## Minimum direct gap of H4CSN2 (Pnma) as a function of pressure

Target for H4CSN2 (Pnma): minimum direct gap of 3.554 eV, tolerance 0.020 eV. The setting varied is pressure. Calculations use r2SCAN+D3(BJ) in the unnamed plane-wave code. Runs are possible only at 0, 2, 4, 6 and 8 GPa.

First run at 6 GPa gives 3.365 eV. The value is below target. To find the direction, a second run at 4 GPa gives 3.450 eV.

Drawing a line through the last two results gives about 1.6 GPa. At 2 GPa the result is 3.562 eV. The target is met within tolerance after three runs. No further runs.